**Search for a target elastic constant C11 among crystals with the fluorite structure**

Using SevenNet-0 in SevenNet, the elastic constant C11 is calculated for candidates from a set of 11 crystals with the fluorite structure, one after another, until one reaches 96.96 GPa within 4.00 GPa.

Values of the volume per atom for the candidates are known from earlier calculations and are collected below.

```
candidate  volume per atom (Å³)
BaF2                      20.58
IrSi2                     15.64
GeSn2                     28.24
CoSi2                     12.85
CoNi2                     13.00
CaF2                      14.01
HfO2                      10.89
CoGe2                     15.22
RuSi2                     15.34
CaCl2                     25.67
AuSb2                     27.15
```

In earlier results for crystals with the fluorite structure, those with a larger volume per atom mostly had a lower elastic constant C11. The search relies on this trend when choosing candidates.

For the first candidate, CoGe2, the calculated elastic constant C11 is 126.78 GPa. The value exceeds the target. The next choice is IrSi2, which has a larger volume per atom of 15.64 Å³, and the calculation gives 181.25 GPa. With IrSi2, the result moves away from the target rather than toward it. The volume per atom is evidently not all that counts, and further candidates are needed. Since the result is above the target, a crystal with a larger volume per atom is chosen next. This is BaF2, whose volume per atom is 20.58 Å³, and its result is 97.13 GPa. This crystal meets the target of 96.96 GPa within the tolerance, and the search ends after three runs.